Searching crystals that contain boron for a target Debye temperature

Which of 11 crystals that contain boron has a Debye temperature of 297 K, within 20 K? We calculate the Debye temperature one candidate at a time with PET-OMat-S in UPET.

Below, each candidate comes with its known mean atomic mass.

```
candidate	structure	mean atomic mass (u)
GaB3Sb2AsP	Pm	56
ScTiB4	Immm	23
Ni2BC	C2/m	35
Sc6TlSnB2	Fm-3m	61
Sc2AlBP4	Cm	31
VZn2BO6	R3	29
In2B3Sb3As2	Cm	78
FeBC	P6_3mc	26
InB2Sb3	Imm2	84
Al3GaB2N6	P3m1	21
Zr2TaMoB8	Pmmm	45
```

The choice of candidates follows earlier results for crystals that contain boron, in which those with a higher mean atomic mass mostly show a lower Debye temperature.

For ScTiB4, the first candidate, we get 1158 K. This is too high, so we move to a crystal with a higher mean atomic mass: InB2Sb3, with 84 u. It gives 292 K. The search therefore ends with this crystal as the one we are looking for.